## The band gap of crystals that contain nitrogen: finding a match to a target

Among 12 crystals that contain nitrogen, one with a band gap of 3.531 eV, within 0.100 eV, is sought. Candidates are calculated one at a time with LAK in VASP. The crystal structures come from an earlier relaxation with PBE.

Known values of mean atomic mass for the candidates:

```
candidate   structure  mean atomic mass (u)
YScN2              Cm                    40
ScAl5N6           R32                    22
AlGaInN3           Cm                    42
Sc4Al2GaN7       I4mm                    29
Si2PbN4         I-42d                    46
Ga4PN3           P3m1                    44
YAl3N4          Pm-3m                    28
TiWN2            P3m1                    65
Si3GeSn2N8         Pm                    36
In4As3N           R3m                    87
ZrTaN2            P-6                    75
CdSnN2           P3m1                    65
```

For crystals that contain nitrogen, earlier results link a higher mean atomic mass to lower values of band gap in most cases, which guides the choice of candidate. The search starts with AlGaInN3: 1.901 eV. That is too low, so a crystal with a lower mean atomic mass comes next: ScAl5N6, with 22 u. It gives 3.516 eV. The search therefore ends here with the crystal sought.